# Target minimum direct gap within a set of crystals that contain gallium

Goal: find which of 13 crystals that contain gallium has a minimum direct gap of 3.13 eV, within 0.10 eV. Candidates are calculated one at a time with MS2 in VASP. The crystal structures were relaxed beforehand with PBE.

Known mean atomic masses of the candidates:

| candidate | mean atomic mass (u) |
|---|---|
| Ga2AsP (P2_1/m) | 61.34 |
| Al2GaN3 (Cm) | 27.62 |
| AlGaIn2S6 (P-6m2) | 51.87 |
| Sr2GaAgO4 (P4/mmm) | 52.10 |
| ScGaInN3 (P3m1) | 45.25 |
| LiMg6GaO8 (P4/mmm) | 21.91 |
| Mg2AlGaIn2O8 (Pm) | 35.92 |
| AlGaIn2As4 (Cm) | 78.25 |
| GaInP2 (R3m) | 61.62 |
| Sc2AlGaN4 (P4/mmm) | 30.33 |
| AlGaIn2O6 (P-6m2) | 42.23 |
| Al2Ga3Sb2As3 (I-4m2) | 73.14 |
| AlGaIn2N4 (P3m1) | 47.80 |

Among crystals that contain gallium, a higher mean atomic mass has mostly gone with a smaller minimum direct gap in earlier results, and the choice follows this.

Run 1, Ga2AsP: 0.76 eV. Since the value is too low, we pick LiMg6GaO8, whose mean atomic mass is lower at 21.91 u. The result is 3.15 eV. With the target, 3.13 eV, met, this is the crystal sought. The search ends after two runs.